### Progress on adjusting biaxial strain in the (001) plane to bring the density of TaNbMo2P4 (Amm2) to a target value

At which biaxial strain in the (001) plane does TaNbMo2P4 (Amm2) reach a density of 8.114 g/cm³, within 0.020 g/cm³? We settle this with MACE-MPA-0 calculations done in MACE. We can run the calculation at -1.5, 0, +1.5 and +3 %, but not at settings between these values.

Our first calculation was done at 0 %. It gives 8.260 g/cm³. Our current value was too high. Physics helps here: stretching a crystal usually lowers its density. That fixes the side of the next setting, +1.5 %, and the run there gave 8.107 g/cm³. That meets the target of 8.114 g/cm³ within the tolerance, which ends the search after two runs. For exactly 8.114 g/cm³, interpolation between the runs gives a setting of about +1.43 %.